Calculations with PBEsol in VASP are used to determine the pressure at which the band gap of TaNbO5 (I4mm) equals 1.263 eV, within a tolerance of 0.008 eV. Calculations can be carried out only at the following settings: 0, 2, 4, 6 and 8 GPa.

At 4 GPa, the calculation yields 1.334 eV.

Too high so far. To find out which way the value moves, we try 2 GPa and obtain 1.298 eV.

A linear estimate from the last two runs places the target near 0.1 GPa. We therefore run at 0 GPa, the closest setting available, and obtain 1.263 eV.

This agrees with the target of 1.263 eV within the tolerance, which concludes the search after three runs.